At which biaxial strain in the (001) plane does Zn2TeS (P-4m2) reach a longitudinal speed of sound of 4.251 km/s, within 0.009 km/s? We settle this with PBEsol calculations done in Quantum ESPRESSO. The calculations can be done at -1.5, 0, +1.5 and +3 % and at no other settings.

At 0 %, the starting point, the result is 4.383 km/s. Too high, and with one run we do not know in which direction to change the setting. The second run, at +1.5 %, gives 4.325 km/s. Drawing a straight line through the last two results puts the target at roughly +3.4 %. The next run was therefore at +3 %, the nearest available setting, and gives 4.256 km/s. That meets the target of 4.251 km/s within the tolerance, which ends the search after three runs.